We search 13 sheets that contain tellurium for an energy above the bulk of 0.788 J/m², allowing 0.020 J/m². The candidates are calculated one after another with r2SCAN+D3(BJ), using VASP.

The layer spacing of the candidates, from earlier calculations, is as follows.

```
candidate        form  layer spacing (Å)
Sb4Te4SeS    2 layers            10.0798
HfTeSe       3 layers             6.5272
ScSbTe2Se    2 layers            10.0419
Zr4Te5Se3    2 layers             6.5992
PdPtTeS      2 layers             6.2777
Ga2In4TeSe5  2 layers             8.4292
GaInTeSe     3 layers             8.4630
In4Te2SeS    2 layers             8.6318
NbRhTe2Se2   2 layers             6.4988
PtTe         4 layers             6.7534
BiTeI        4 layers             7.0736
HfTaTe4      4 layers             6.7900
In2TeSe      3 layers             8.6735
```

Earlier results for sheets that contain tellurium show that those with a larger layer spacing mostly have a lower energy above the bulk. This guides the choice. The search starts with PtTe, which gives 0.765 J/m². This is too low, so the next candidate should have a smaller layer spacing: Zr4Te5Se3, with 6.5992 Å. It gives 0.360 J/m². This runs against the rule of thumb: Zr4Te5Se3 takes us further from the target. Other factors besides the layer spacing play a part, so the search goes on. Since the value is too low, we choose PdPtTeS, whose layer spacing is smaller, at 6.2777 Å. Its result is 0.780 J/m². This is the crystal we were looking for, so the search ends here.